**Strain along [1-100] under uniaxial stress at which MgZn3O4 (P3m1) attains the wanted transverse strain**

For MgZn3O4 (P3m1), the strain along [1-100] under uniaxial stress giving a transverse strain of -0.4 % within 0.1 % is located with rigid-ion Morse calculations in LAMMPS 22 Jul 2025. The settings available for runs are limited to -1.6, -0.8, +0.8 and +1.6 %.

Starting at -0.8 %, the result is 0.3 %. It is known that a crystal that is stretched in one direction usually shrinks across it. With the current value too high, +1.6 % was therefore chosen next, and -0.7 % was obtained. A straight line through the last two runs reaches the target at about +0.88 %. The nearest available setting is +0.8 %, which gives -0.3 %. This result lies within the tolerance of the target value, so no further runs were made.